Objective: a formation energy of -0.5072 eV/atom ± 0.0600 eV/atom among 9 crystals that contain zinc. Method: PBE in the unnamed plane-wave code, one candidate per run.

Earlier calculations give the following values of volume per atom for the candidates.

```
candidate     structure  volume per atom (Å³)
ScZn2Ru         Heusler                15.522
CaZn4CdO6            Cm                13.872
MgZnSe2            P3m1                25.262
Zn2Pb2Te3Se         R3m                35.921
Mg3ZnSn2O8         R-3m                11.737
MgZn4HgSe2S4         Cm                22.780
MgZn2O3            P3m1                12.282
Zn2Cd3S5             Cm                23.498
MgZnSe2             R3m                25.235
```

Among crystals that contain zinc, a larger volume per atom has mostly gone with a higher formation energy in earlier results, and the search uses this to choose the next candidate.

Run 1: CaZn4CdO6, -1.5454 eV/atom. The result is too low. MgZnSe2 (P3m1), with a larger volume per atom (25.262 Å³), follows and gives -0.9668 eV/atom. By a linear estimate the target corresponds to a volume per atom of about 34.309 Å³. The nearest remaining candidate, Zn2Pb2Te3Se (35.921 Å³), gives -0.3639 eV/atom. Result of three runs: the target of -0.5072 eV/atom was not reached. According to the data collected and the rule used to choose candidates, the wanted crystal should have its volume per atom between 25.262 Å³ and 35.921 Å³. No untried candidate lies in that interval. The nearest value was -0.3639 eV/atom, for Zn2Pb2Te3Se.